The question is what strain along [010] under uniaxial stress brings the transverse strain of MnFe4Ni3Pt2 (Pm) to -0.134 %, give or take 0.030 %. It is settled by MACE-MPA-0 calculations in MACE 0.3.16. The available settings are -1, -0.5, +0.5 and +1 %, and no others.

At +1 %, the first calculation gives -0.256 %. -0.5 % is tried next because the value so far is too low and a crystal that is stretched in one direction usually shrinks across it. The result is 0.125 %. Drawing a straight line through the last two results puts the target near +0.52 %. At +0.5 %, the nearest available, the value is -0.127 %. That meets the target of -0.134 % within the tolerance, so no further runs are needed.